## Which of the crystals that contain lead meets a target band gap

We look for the crystal among 12 crystals that contain lead whose band gap is 0.58 eV, within 0.09 eV, and calculate the band gap of one candidate at a time with WC in GPAW. We take the geometries from an earlier relaxation with PBE. The known mean atomic mass of the candidates is collected in the following table.

```
candidate         structure  mean atomic mass (u)
Ta2PbO6                  R3                 73.90
PbSe               P6_3/mmc                143.09
HfTiPb2O6            P4/mmm                 73.68
SrSn2PbO6             I-42m                 62.82
SrTi2PbO6              Pmm2                 48.65
GeSn2Pb               P-4m2                129.31
ZnPbCl6                 R-3                 60.66
ZnPb2O3                Immm                 87.96
Sr2HfPbO6            P4/mmm                 65.69
GePb3C6                  Cm                 76.63
PbSb2O6               P-31m                 60.75
SnPbO3     cubic perovskite                 74.78
```

The search draws on a trend among crystals that contain lead: in earlier results, those with a higher mean atomic mass mostly show a smaller band gap. A calculation for SrTi2PbO6, the first candidate, yields 2.20 eV. Too high, so we pick a crystal with a higher mean atomic mass. The choice is ZnPb2O3, at 87.96 u, which gives 0.60 eV. With this result, the search has found the crystal it looks for.